## Effect of biaxial strain in the (0001) plane on the minimum direct gap of AlGa2N3 (R3)

The search determines the biaxial strain in the (0001) plane at which the minimum direct gap of AlGa2N3 (R3) reaches 2.457 eV to within 0.020 eV, using optB88-vdW calculations in VASP. Structures had previously been relaxed with PBE. The computed data cover only the settings -1.2, 0, +1.2 and +2.4 %.

Run one, at −1.2 %, gives 2.512 eV.

With the first run at the end of the range already too high, the remaining candidates lie on one side. Of these, 0 % comes next and gives 2.451 eV.

As this lies within the tolerance, no further runs are needed. The search took two runs.

The exact target of 2.457 eV corresponds, by interpolation, to about −0.12 %.